For BN (P6_3/mmc), the pressure is changed until the minimum direct gap is 3.19 eV, within 0.02 eV. All runs are done with GFN1-xTB in tblite. Only the values 0, 0.5, 1 and 2 GPa can be sampled in the calculations.

The first run, at 0 GPa, gives 3.35 eV.

Run one used the outermost setting, and the value came out too high. The remaining settings are all on one side. The search moved to 0.5 GPa. This run gave 3.19 eV.

With 3.19 eV at 0.5 GPa, the target of 3.19 eV is met. In total, two runs were made.